The question is which of 10 crystals that contain boron has a density of 3.00 g/cm³, within 0.20 g/cm³. The density is calculated with RPBE+D4 in VASP 6.6.1, one candidate at a time.

Each candidate's mean atomic mass is known beforehand and listed here.

```
candidate    structure  mean atomic mass (u)
BN            P6_3/mmc                 12.41
BAs        zinc blende                 42.87
BAs             P4/mmm                 42.87
HfB          rock salt                 94.65
ZrB2            P6/mmm                 37.61
MgB2            P6/mmm                 15.31
BN         zinc blende                 12.41
BP         zinc blende                 20.89
BN                 R3m                 12.41
TiB2            P6/mmm                 23.16
```

For crystals that contain boron, earlier results show a higher density mostly in those with a higher mean atomic mass. The search follows this.

The first candidate is MgB2, with a density of 2.76 g/cm³. The result is below the target, so I took BP, with a higher mean atomic mass of 20.89 u. It gives 3.13 g/cm³. This is the crystal in question. The search is finished after two runs.